### Finding the thickness of a film with (110) faces at which CdTe (zinc blende) reaches a given electron affinity

The electron affinity of CdTe (zinc blende) depends on the thickness of a film with (110) faces. We seek the setting that gives 3.25 eV, within 0.03 eV, using calculations with PBE0@PBE in GPAW. It should be mentioned that the crystal structures had been relaxed with PBE before these values were calculated. The admissible settings for a run are 4.7, 7, 9.4 and 11.7 Å. No other values can be treated.

We begin at 4.7 Å, which yields 2.89 eV.

The first run was placed at one end of the range of settings, and its result came out too low. Only settings on one side are left to try, so the search moves to 9.4 Å, which gives 3.39 eV.

Since the target is bracketed by the runs at 4.7 Å and 9.4 Å, the next run is at 7 Å, between the two. It gives 3.27 eV.

This value is close enough to 3.25 eV, and the search is complete after three runs.